This section finds the pressure that gives NaNO3 (R-3c) a density of 2.423 g/cm³. The tolerance is 0.030 g/cm³. PBE calculations in VASP are used. The available settings are 0, 1.5, 3 and 6 GPa. No other settings can be run.

The search begins at 0 GPa, which gives 2.153 g/cm³. The value so far is too low. Since pressure raises the density, the next setting is 3 GPa. It gives 2.365 g/cm³. The direction was right, the step too short. We continue to 6 GPa and get 2.523 g/cm³. Between 3 GPa and 6 GPa there is no further setting to try. Their results enclose 2.423 g/cm³, yet neither is within the tolerance. The closer one is 3 GPa, at 2.365 g/cm³. A linear estimate places the target near 4.1 GPa.

The full list of runs is given below, in run order.

```
pressure (GPa)  density (g/cm³)
0                         2.153
3                         2.365
6                         2.523
```